At which strain along [001] under uniaxial stress does the volume per atom of SiGeO4 (P2_1/c) come to 8.769 Å³, within 0.006 Å³? This is answered with PBEsol in SIESTA 5.4.2. Values can be obtained at -1, 0, +1 and +2 %, but not in between.

The first setting is 0 %. It gives 8.735 Å³. So far the value is too low. It is known that stretching a crystal usually gives it more volume. The search therefore moves to +2 %, which gives 8.810 Å³. By a linear estimate from the last two runs, the target lies at about +0.9 %. The next run is at +1 %, the closest setting. It gives 8.772 Å³. With this, the target is reached. Three runs were needed in total.